**Identification of a crystal with a target Fermi velocity among crystals that contain barium**

For a set of 11 crystals that contain barium, a candidate with a Fermi velocity of 6.72 ×10⁵ m/s, within 0.07 ×10⁵ m/s, was sought. The calculations were performed with GPAW 26.7.0 and PBE, one candidate at a time. The crystal structures had been relaxed beforehand with PBEsol.

For each candidate, the mean atomic mass is already known and is given in the table below.

| candidate | structure | mean atomic mass (u) |
|---|---|---|
| BaMnCu2 | P4/mmm | 80 |
| BaSr | Cmmm | 112 |
| BaPb | Cmcm | 172 |
| BaAg2Pb | R-3m | 140 |
| BaMnPd2 | P4/mmm | 101 |
| BaGeCO | R3m | 59 |
| BaSi | Cmcm | 83 |
| BaZrPCl | R3m | 74 |
| BaGe | Cmcm | 105 |
| BaSn | Cmcm | 128 |
| BaHfPCl | R3m | 96 |

Among crystals that contain barium, a higher mean atomic mass has been found in earlier results to go mostly with a higher Fermi velocity, and the selection was guided accordingly.

For BaMnPd2, the first candidate, the Fermi velocity was calculated as 4.63 ×10⁵ m/s. Since the value fell short of the target, BaAg2Pb, with a higher mean atomic mass of 140 u, was calculated next, yielding 6.68 ×10⁵ m/s. Since this result lies within the tolerance, the search was concluded with this crystal.